Biaxial strain in the (001) plane required for a given mean nearest-neighbour distance of Hf3Ti5Si8 (Pm)

For Hf3Ti5Si8 (Pm), the biaxial strain in the (001) plane is sought at which the mean nearest-neighbour distance equals 2.526 Å within 0.001 Å. All runs use PBE in VASP 6.6.1. Calculations are available only at the following settings: 0, +0.5, +1 and +1.5 %.

At 0 %, the starting point, the result is 2.520 Å. The value so far is too low. Since stretching a crystal usually moves its atoms apart, the next setting is +1 %, on the side this points to. It gives 2.531 Å. Drawing a straight line through the two latest results puts the target near +0.55 %. At +0.5 %, the nearest setting, the result is 2.526 Å. With that, the result lies within the tolerance, and the search stops after three runs.